The aim was to find which of 14 crystals that contain nitrogen had an elastic constant C11 of 160 GPa, within 10 GPa. The elastic constant C11 was calculated for one candidate at a time with PET-OMAD-S+D3(BJ) in UPET. Earlier calculations had already given the formation energy of every candidate. These values are listed below.

| candidate | structure | formation energy (eV/atom) |
|---|---|---|
| AlGa2As2N | I-4m2 | -0.1976 |
| YGaIn4N6 | P-3m1 | -0.3156 |
| Y3Sc2InN6 | P-3m1 | -1.7086 |
| Zr3Ge3N8 | P-6 | -0.7855 |
| Zn2NCl | R3m | -0.3429 |
| MgSnN2 | I-42d | -0.5374 |
| YScGaN3 | P3m1 | -1.4386 |
| ZnSiN2 | R3m | -0.6937 |
| Sc3In2N5 | R-3m | -1.3039 |
| Sc6GaN7 | R-3m | -1.9538 |
| ZnGeN2 | R3m | -0.2110 |
| Hf3Ge3N8 | P-6 | -0.8431 |
| SiGe5N8 | R-3m | -0.4423 |
| Sn3N4 | P6_3/m | 0.1252 |

Among crystals that contain nitrogen, earlier results had shown that the elastic constant C11 was mostly lower where the formation energy was higher. The candidates were picked with this in mind. The first candidate was Sc3In2N5, with an elastic constant C11 of 391 GPa. The result was too high. Next came YGaIn4N6, with a higher formation energy of -0.3156 eV/atom, which gave 299 GPa. Since the value exceeded the target, Sn3N4, with its higher formation energy of 0.1252 eV/atom, was taken next, giving 145 GPa. Too low, so the search moved to a lower formation energy, choosing AlGa2As2N at -0.1976 eV/atom. It gave 158 GPa. This one fell within the tolerance and was taken as the result of the search for 160 GPa.